Our task is to find the share of Te replaced by S for which the density of MgTe (wurtzite) comes to 2.1 g/cm³, allowing a deviation of 0.1 g/cm³. The calculations are done with r2SCAN in the unnamed plane-wave code. The calculations can only be run at the following settings: 0, 25, 50, 75 and 100 %.

The first run, at 25 %, gives 3.5 g/cm³. The value is above the target. With only one point we cannot yet say in which direction to move, so we try 0 % next and get 3.7 g/cm³.

That moved us away from the target. We therefore go to the other side, to 50 %, and get 3.1 g/cm³. We moved in the right direction but stopped short of the target. Going on to 100 % gives 2.1 g/cm³. That is close enough to the target of 2.1 g/cm³, and no further runs were needed. In total the search took four runs.